On the Debye temperature of crystals of three elements and the choice of a crystal with a set value

The question is which of 12 crystals of three elements has a Debye temperature of 452.6 K, within 20.0 K. The Debye temperature is calculated with PBEsol in the unnamed plane-wave code, one candidate at a time.

The table below lists the candidates together with their mean nearest-neighbour distance, taken from earlier calculations.

| candidate | structure | mean nearest-neighbour distance (Å) |
|---|---|---|
| PdIrO2 | R-3m | 2.005 |
| Zn5Te2Se3 | R3m | 2.474 |
| Hg3PbTe4 | P-43m | 2.872 |
| Al5Sb4As | R3m | 2.600 |
| TaSiC2 | R-3m | 2.092 |
| SrGa2Pt3 | P6/mmm | 2.675 |
| ThSiO4 | I4_1/amd | 1.763 |
| Ca2Cl3F | Pmn2_1 | 2.530 |
| GaAlSb2 | P3m1 | 2.653 |
| MnGa2O4 | spinel | 2.004 |
| Si8Sn3C | Cm | 2.223 |
| Ti2SiC | Pmc2_1 | 2.186 |

Among crystals of three elements, a larger mean nearest-neighbour distance has in earlier results mostly gone with a lower Debye temperature, which served as a guide in choosing the next candidate.

1. Starting with GaAlSb2, the calculation gives a Debye temperature of 263.5 K.
2. Since the value falls short of the target, the next candidate is Ti2SiC, whose mean nearest-neighbour distance is smaller at 2.186 Å. Its result is 771.9 K.
3. Drawing a straight line through the last two points suggests a mean nearest-neighbour distance of roughly 2.479 Å, and Zn5Te2Se3, at 2.474 Å, is the closest candidate left. Its value is 250.0 K.
4. This is too low, so a crystal with a smaller mean nearest-neighbour distance is taken next: Si8Sn3C, with a mean nearest-neighbour distance of 2.223 Å. It gives 440.1 K.

This crystal is therefore the one that was sought, and the search ended there.